At which strain along [0001] under uniaxial stress does the volume per atom of K3NaCr2O8 (P-3m1) reach 15.815 Å³, to within 0.020 Å³? Calculations with r2SCAN in VASP 6.6.1 are used to find out. Calculations can be run only at the following settings: 0, +1, +2 and +3 %.

A first calculation at 0 % yields 15.700 Å³. As things stand the result is too low. We know that stretching a crystal usually gives it more volume, and this points towards +1 %. That setting gives 15.806 Å³. The result falls within the tolerance, so no further runs are needed. In all, two runs were made.